Among 11 crystals of space group P-6m2, we want the one that reaches a longitudinal speed of sound of 4.169 km/s, within 0.090 km/s. We compute the longitudinal speed of sound with SevenNet-0 in SevenNet, one crystal after another. The table below collects the volume per atom of each candidate, as earlier calculations give it.

| candidate | volume per atom (Å³) |
|---|---|
| ScAlBi2O6 | 14.05 |
| La2ScGaO6 | 14.86 |
| Hf3MoN4 | 11.25 |
| GaInBi2O6 | 14.81 |
| AlGaIn2S6 | 21.56 |
| TaW2C3 | 10.98 |
| Co3Ni5Ru2 | 11.62 |
| Ta2VN3 | 10.47 |
| Zn2PBr | 22.72 |
| In3Cu5 | 16.38 |
| V2W3C5 | 10.05 |

Here the volume per atom helps us. For crystals of space group P-6m2, earlier results show that a larger volume per atom mostly means a lower longitudinal speed of sound, so we pick candidates accordingly. We start with V2W3C5, and its longitudinal speed of sound comes out at 6.311 km/s. That is too high, so we pick a crystal with a larger volume per atom: Zn2PBr, at 22.72 Å³, which gives 4.159 km/s. So this is the crystal we are looking for, and we stop after two runs.